**Screening crystals of three elements for a target transverse speed of sound**

Among 10 crystals of three elements, one with a transverse speed of sound of 2.234 km/s, within 0.090 km/s, is sought. Candidates are calculated one at a time with PET-OMAD-S in UPET.

The mean nearest-neighbour distance of each candidate is known from earlier calculations:

```
candidate          mean nearest-neighbour distance (Å)
SrMg2Si2 (P-3m1)                                  2.81
AgIrRu2 (Pmm2)                                    2.64
ZrTaW (Imma)                                      2.82
SrZn2Cu3 (P6/mmm)                                 2.61
TaNbN2 (C2)                                       2.20
Si3GeO8 (Immm)                                    1.78
In2CdS4 (I-4)                                     2.48
LaIrSi3 (I4mm)                                    2.52
Ca2PI (R-3m)                                      2.95
Cd3SnTe4 (P4/mmm)                                 3.00
```

The choice is guided by earlier results for crystals of three elements: where the mean nearest-neighbour distance is larger, the transverse speed of sound is mostly lower.

1. The search starts with ZrTaW, whose transverse speed of sound comes out as 1.826 km/s.
2. Too low, hence a smaller mean nearest-neighbour distance. AgIrRu2, at 2.64 Å, gives 2.563 km/s.
3. The last two results, joined by a straight line, reach the target at a mean nearest-neighbour distance of about 2.72 Å. Of the remaining crystals, SrMg2Si2 with 2.81 Å is closest. It gives 2.237 km/s.

With the result inside the tolerance of the target, this crystal is the one sought. The search took three runs.